The task: find the pressure at which LaAlO3 (cubic perovskite) has a volume per atom of 8.67 Å³, give or take 0.10 Å³. Each trial is an r2SCAN calculation run in the unnamed code. For this exercise, a calculation can be done at -2, -1, 0, 3, 15, 50, 75 and 100 GPa, but not in between or beyond these values.

At 0 GPa, the first calculation gives 10.86 Å³. With the result too high, we use a piece of physics: pressure lowers the volume per atom. That puts the next setting at 50 GPa, and the calculation gives 9.19 Å³. Using a linear estimate through the last two points gives about 65.6 GPa. The nearest setting is 75 GPa, and there the value is 8.69 Å³. We are within the tolerance now, and the search stops.

The table below lists every run described above, in the order in which it was made.

```
pressure (GPa)	volume per atom (Å³)
0	10.86
50	9.19
75	8.69
```